Selecting a crystal with a target band gap from crystals that contain aluminium

The question addressed here is which of 9 crystals that contain aluminium has a band gap of 0.65 eV, within 0.05 eV. The band gap is calculated with LDA in Quantum ESPRESSO for one candidate at a time. Structural relaxation had been performed earlier with r2SCAN, and the resulting crystal structures were used as they were. Each candidate's mean atomic mass is available beforehand and is given in the following table.

```
candidate       structure  mean atomic mass (u)
YAl4N5             I4/mmm                    27
AlGaIn2Sb4             Pm                   102
LaYAl2O6            I-42m                    38
Al2Mo3             P4/mbm                    68
Al4CdAs4S             R3m                    55
Al4SbAs3            P-43m                    57
ScAlCd4O7        P6_3/mmc                    49
Al5In3Sb3As2P3         Pm                    68
Sc6AlInN8              P2                    33
```

For crystals that contain aluminium, earlier results indicate that a higher mean atomic mass mostly comes with a smaller band gap. This relation is used to direct the search.

1. The search opens with Al4CdAs4S, for which the band gap comes to 1.32 eV.
2. With the value too high, the next choice is Al2Mo3, which has a higher mean atomic mass of 68 u and gives 0.00 eV.
3. From a straight line through the last two results, the target should correspond to a mean atomic mass of roughly 62 u, and the nearest remaining candidate, Al4SbAs3 with 57 u, gives 0.62 eV.

The search therefore ends with this crystal, which matches the target of 0.65 eV after three runs.